## Maximum zone-centre phonon frequency without LO shift as a criterion for choosing among crystals that contain sulfur

The question considered here is which of 9 crystals that contain sulfur has a maximum zone-centre phonon frequency without LO shift of 166.8 cm⁻¹, within 7.0 cm⁻¹. The maximum zone-centre phonon frequency without LO shift is calculated for one candidate at a time with rVV10 in the unnamed plane-wave code. For each of the candidates, the mean nearest-neighbour distance is already known from previous calculations and is shown below.

\begin{tabular}{lrr}
\hline
candidate & structure & mean nearest-neighbour distance (Å) \\
\hline
ReMoSeS3 & Pm & 2.4387 \\
NbSnSe2S2 & P-3m1 & 2.6309 \\
ZnSnS2 & Pm & 2.3954 \\
CdZnS2 & P-6m2 & 2.4012 \\
PbS & rock salt & 3.0151 \\
CdHgS2 & P-6m2 & 2.5087 \\
InS & P-6m2 & 2.5666 \\
NiS2 & CdI2 type & 2.2946 \\
MgSnS2 & P4/mmm & 2.8096 \\
\hline
\end{tabular}

Within crystals that contain sulfur, earlier calculations show that a lower maximum zone-centre phonon frequency without LO shift mostly accompanies a larger mean nearest-neighbour distance. Candidates are chosen with this in mind.

Starting with ZnSnS2, one obtains a maximum zone-centre phonon frequency without LO shift of 298.3 cm⁻¹.

A larger mean nearest-neighbour distance is called for, as the last value was too high. For NbSnSe2S2, with a mean nearest-neighbour distance of 2.6309 Å, the calculation gives 336.0 cm⁻¹.

The result for NbSnSe2S2 moved away from the target, contrary to the rule of thumb. The mean nearest-neighbour distance is therefore not the only factor, and the search continues. Being too high, this result points to a crystal with a larger mean nearest-neighbour distance. The choice falls on PbS (3.0151 Å), which yields 61.7 cm⁻¹.

The last two results, joined by a straight line, suggest a mean nearest-neighbour distance of about 2.8679 Å. Among the candidates not yet calculated, MgSnS2 (2.8096 Å) is closest. It gives 167.0 cm⁻¹.

This crystal therefore meets the requirement, and the search ends.